At which pressure does the lattice parameter c of Na2PdC2 (P-3m1) come to 5.17 Å, within 0.01 Å? We answer this with calculations using rSCAN in GPAW. Only the settings 0, 2.5, 5 and 10 GPa were available for the calculations.

We start at 0 GPa, which gives 5.24 Å. The value so far is too high. Since pressure usually shortens the lattice parameters, the next setting should lie on the side that corrects this, so we try 2.5 GPa, which gives 5.22 Å. Going by a straight line through the last two runs, the target lies at about 8.7 GPa. So the next run is at 10 GPa, the nearest possible setting, which gives 5.18 Å. The result is within the tolerance, so the search is complete after three runs in total.